Calculations with MACE-MPA-0, performed in MACE for one candidate at a time, are used to find which of 12 crystals of space group Pmc2_1 has a mean nearest-neighbour distance of 2.426 Å to within 0.030 Å. As a basis for the selection, the table lists the previously known mean atomic mass of each candidate.

| candidate | mean atomic mass (u) |
|---|---|
| ZrVSi2 | 49.58 |
| ScTaGa2Ni2 | 80.46 |
| ScNbSi2 | 48.51 |
| NbGaO4 | 37.77 |
| BaPbS2O8 | 44.72 |
| ScTaGa2Pt2 | 125.92 |
| FeMoB2 | 43.35 |
| ZrNbO4 | 41.35 |
| MgAlNO | 20.32 |
| ScTaGa2Pd2 | 96.37 |
| BiSbTe3 | 142.71 |
| VCrAs2 | 63.20 |

Earlier results for crystals of space group Pmc2_1 show that those with a higher mean atomic mass mostly have a larger mean nearest-neighbour distance. This guides the choice of candidates.

Starting with ZrNbO4, one obtains a mean nearest-neighbour distance of 2.105 Å. Since the result is too low, the search moves to a higher mean atomic mass. The candidate VCrAs2, whose mean atomic mass is 63.20 u, gives 2.429 Å. The search among the crystals is therefore complete, with this crystal meeting the target of 2.426 Å.